Calculations with GLLB-SC, run in GPAW 26.7.0, are used to find the pressure at which AlPb2BiO6 (Fm-3m) has a band gap of 1.70 eV to within 0.02 eV. The geometries used were relaxed with r2SCAN in advance. The available settings are limited to 0, 4, 8 and 12 GPa.

The search starts at 0 GPa, which gives 1.40 eV.

Because the opening run sat at an extreme of the range and fell short, the search can move in one direction only. 4 GPa is next and yields 1.56 eV.

From the last two runs, a linear estimate places the target at roughly 7.5 GPa. The run at 8 GPa, the nearest setting, yields 1.70 eV.

That meets the target of 1.70 eV within the tolerance, and the search stops after three runs.